# Setting the density of FeP (Pnma) through control of biaxial strain in the (001) plane

Calculations with PET-OMat-S in UPET 0.3.1 serve to establish the biaxial strain in the (001) plane at which FeP (Pnma) attains a density of 6.536 g/cm³, within 0.020 g/cm³. The available runs are restricted to the settings -2, -1, 0, +1 and +2 %.

A first calculation at 0 % gives 6.367 g/cm³. The last value was too low. Because stretching a crystal usually lowers its density, the search continued at -2 %, where the value is 6.545 g/cm³. This meets the target: at -2 %, the result is 6.545 g/cm³. An interpolation between the runs gives about -1.90 % for exactly 6.536 g/cm³.